A search of crystals of space group C2 for a given band gap

The question to be answered is which of 13 crystals of space group C2 has a band gap of 4.152 eV, within 0.300 eV. The band gap is calculated for one candidate at a time with LDA in CP2K. Values of mean atomic mass, already available for all candidates, are listed here.

```
candidate      mean atomic mass (u)
GeO2                             35
Al2Ag2Se3S                       67
AlGa2In3Sb4P2                    88
Al3Hg5                          135
SiO2                             20
Ti2Si3Ge                         42
Cd2Ge2AsP3                       67
B3AsO6                           20
CO2                              15
SnO2                             50
Cd2As3P                          80
CaMg5N4                          22
Zn2Sn2SbP3                       73
```

The selection is guided by earlier results for crystals of space group C2, in which a higher mean atomic mass mostly accompanies a smaller band gap.

The search is begun with SnO2, for which 2.487 eV is obtained. Since the result falls short of the target, the next candidate should have a lower mean atomic mass. GeO2 is chosen (35 u), and 4.033 eV is obtained. The search is concluded here, as this crystal gives the required value.